To find the thickness of a film with (010) faces that gives AlGa2N3 (Imm2) an electron affinity of 4.01 eV within 0.02 eV, I ran a series of PBE calculations with CP2K 2026.2. Before these calculations, I relaxed the crystal structures with PBEsol. I could run the calculations only at the following settings: 4.7, 9.5, 14.2 and 18.9 Å.

The first run, at 18.9 Å, gave 3.70 eV. Since the first result, taken at the outermost setting, was too low, only one direction was left to explore. The next run used 14.2 Å and returned 3.73 eV.

Going further in the same direction, to 4.7 Å, gave 4.01 eV. Since this value lies within the tolerance, no further runs were needed, and the search took three runs in total.

For reference, every run mentioned in this article appears in the table below, in the sequence in which it was made.

```
thickness (Å)  electron affinity (eV)
18.9                             3.70
14.2                             3.73
4.7                              4.01
```